**Solution: tuning the band gap of GeO2 (rutile) through the biaxial strain in the (001) plane**

Question: for which biaxial strain in the (001) plane is the band gap of GeO2 (rutile) equal to 3.54 eV, within 0.01 eV? I settle it with calculations at the G0W0@PBEsol level in VASP. I did not relax the structures again, as this had been done beforehand with PBEsol. Runs are only possible at -1, -0.5, 0, +0.5 and +1 %.

I start at 0 %, which gives 3.67 eV.
Too high. I need a second run to see which way to move, and at -1 % I obtain 3.81 eV.
The straight line through the last two runs crosses the target at about +0.93 %. I therefore calculate at +1 %, the nearest setting, which yields 3.54 eV.
That is within tolerance: +1 % gives 3.54 eV. I made three runs to get here.